### Finding the biaxial strain in its plane that gives HfBrN (single layer) the ionisation energy we want

We want to find the biaxial strain in its plane at which HfBrN (single layer) has an ionisation energy of 6.13 eV, give or take 0.01 eV. To get there, we run PBE in Quantum ESPRESSO 7.5. Before any of this, the crystal structures were relaxed using PBEsol. We can only run it at 0, +1, +2 and +3 %, so those are the settings to pick from.

We start at +2 % and get 6.21 eV. We're over the target. To see which way things go, we try +1 %, and that gives 6.13 eV. That's within the tolerance of the target, so we can stop here.